**Ag3Sn (Pmmn): setting the uniaxial stress by strain along [001] under uniaxial stress**

We look for the strain along [001] under uniaxial stress that brings the uniaxial stress of Ag3Sn (Pmmn) to −0.8 GPa (tolerance 0.1 GPa), calculating with PET-MAD-S 1.6 in UPET 0.3.1. Runs are restricted to -1.6, -0.8, +0.8 and +1.6 %, and no other settings can be requested.

The first run, at +1.6 %, gives 0.8 GPa.

More stretching needs more tensile stress. With the value so far too high, the search continues at +0.8 %, which yields 0.4 GPa.

A linear estimate from the last two points puts the target near −1.60 %. We run at −1.6 %, the closest setting, and get −0.9 GPa.

With this result inside the tolerance, the search is complete.